Dependence of the minimum direct gap of WSeS (P6_3mc) on biaxial strain in the (0001) plane

Calculations with r2SCAN+D3(BJ) in GPAW are used to find the biaxial strain in the (0001) plane that gives WSeS (P6_3mc) a minimum direct gap of 1.54 eV, with a tolerance of 0.02 eV. Runs are available at -1, 0, +1 and +2 % and at no intermediate or further settings.

At +1 %, the first calculation gives 1.64 eV.

This is too high. Since one run does not show which direction to go, a second run is made at +2 %. It gives 1.53 eV. This is within the tolerance, so the search ends after two runs.